### Finding the right pressure for a chosen mean nearest-neighbour distance in HfWS5 (I4mm)

The goal is a mean nearest-neighbour distance of 2.258 Å for HfWS5 (I4mm), give or take 0.001 Å. The question is what pressure gets there. We use PET-OMAD-S calculations in UPET to find out. Runs were possible at a fixed set of settings only. These were 0, 1, 2 and 3 GPa.

The first run is at 0 GPa. It gives 2.279 Å.

The search tries 2 GPa next and gets 2.258 Å. The reason for this choice is simple. The value was too high, and pressure usually brings the atoms closer together. The target is reached, and the search ends after two runs.